**Searching among crystals of space group P4/mmm for a target band gap**

The aim is to find which of 12 crystals of space group P4/mmm has a band gap of 3.4 eV, within 0.1 eV. The band gap is calculated for one candidate at a time with HSE06 in VASP 6.6.1.

The mean nearest-neighbour distance of each candidate is known from earlier calculations and is listed in the table below.

```
candidate  mean nearest-neighbour distance (Å)
Zr2CN                                   2.3134
SnPb3F12                                2.0715
Sr2ZrSnO6                               2.2049
LuMgNO                                  2.2331
RbMg4As2P                               2.7677
Sr2LiAuO4                               2.1678
ScAlN2                                  2.1522
CaSn2PbO6                               2.1868
NaMg4As2P                               2.7382
CsMg4As2P                               2.7818
KNaNb2O6                                2.1400
KMg4As2P                                2.7571
```

The next candidate was chosen using a trend from earlier results for crystals of space group P4/mmm: a larger mean nearest-neighbour distance mostly goes with a smaller band gap. For the first candidate, KMg4As2P, the result is 1.8 eV. Too low, so a crystal with a smaller mean nearest-neighbour distance is tried: Zr2CN, at 2.3134 Å, which gives 0.0 eV. Against the rule of thumb, Zr2CN gives a result further from the target. The mean nearest-neighbour distance alone therefore does not decide the outcome, and the search goes on. Since the value is too low, the next candidate is SnPb3F12, with a smaller mean nearest-neighbour distance of 2.0715 Å. Its result is 3.4 eV. This is within the tolerance, and the search ended after three runs with this crystal.